The question is at which biaxial strain in the (11-20) plane the volume per atom of AlInAs2 (P3m1) reaches 25.144 Å³, within 0.040 Å³. I approached it with PBEsol calculations in VASP. The available settings are limited to -3, -2, -1 and 0 %, so the answer has to be taken from among these.

At 0 %, the calculation gives 25.443 Å³.

Because stretching a crystal usually gives it more volume, and the current value is too high, the appropriate next step is -2 %. The run there gives 24.833 Å³.

A straight line through the last two runs reaches the target at about -1.0 %. The nearest available setting is -1 %, which gave 25.128 Å³.

This lies within the tolerance, so the search ends here.